The search determines the strain along [100] under uniaxial stress at which the volume per atom of Au4Br2N3Cl (C2) reaches 20.623 Å³ to within 0.020 Å³, using PBE calculations in Quantum ESPRESSO 7.5. Results are available solely for -3, -1.5, 0, +1.5 and +3 %.

Run one, at +3 %, gives 20.978 Å³.
The value so far is too high. Since stretching a crystal usually gives it more volume, the next run uses 0 %, which gives 20.800 Å³.
A straight line through the last two runs reaches the target at about -3.0 %, and the nearest available setting, -3 %, gives 20.614 Å³.
This is within the tolerance of the target, and the search ends.